# Which biaxial strain in the (001) plane gives HfTi2IrSi4 (Pm) the in-plane stress we want

Here's the question. At what biaxial strain in the (001) plane does the in-plane stress of HfTi2IrSi4 (Pm) reach -2.71 GPa, within 0.50 GPa? We answer it with MACE-MPA-0 calculations in MACE 0.3.16. We can't pick any setting we like. We can run at -3, -1.5, +1.5 and +3 %, and only there.

The first run is at +3 %, and it gives 4.75 GPa. So far the value is too high. We know that more stretching needs more tensile stress. So the next setting is -1.5 %. It gives -2.68 GPa. That is close enough to -2.71 GPa. The search is done after two runs.